# Search for a target band gap among crystals that contain gallium

We sought the crystal among 14 crystals that contain gallium whose band gap is 1.89 eV, within 0.10 eV. The band gap was calculated for one candidate at a time with HSE06@PBE in GPAW. Structural relaxation was carried out earlier with a separate method, PBE. Each candidate is listed below with its known mean atomic mass.

\begin{tabular}{lrr}
\hline
candidate & structure & mean atomic mass (u) \\
\hline
GaIn3P4 & Cm & 67 \\
Ga4Ag4TeSeS6 & P1 & 69 \\
Al3Ga2InN6 & P3m1 & 35 \\
Al2Ga4As3P3 & P-4m2 & 54 \\
AlGaIn2As3P & Pmm2 & 73 \\
Al2GaP3O12 & C2 & 23 \\
Ga2HgTe4 & I-4 & 121 \\
Ga3InN4 & Amm2 & 48 \\
SrGaSiH & P3m1 & 47 \\
AlGa3O6 & R32 & 33 \\
Al6Ga2SbP7 & Cm & 40 \\
Al4GaSb5 & I-4 & 79 \\
GaBiO3 & R32 & 65 \\
AlGa3As3P & Cm & 61 \\
\hline
\end{tabular}

For crystals that contain gallium, earlier results indicate that the band gap is mostly smaller where the mean atomic mass is higher. The choice of candidates follows this trend.

For the first candidate, AlGa3As3P, the band gap came out as 1.41 eV.

The last result fell short of the target. We therefore moved to a lower mean atomic mass and calculated Al2Ga4As3P3 (54 u), obtaining 1.92 eV.

It is therefore the crystal that was looked for. The search required two runs.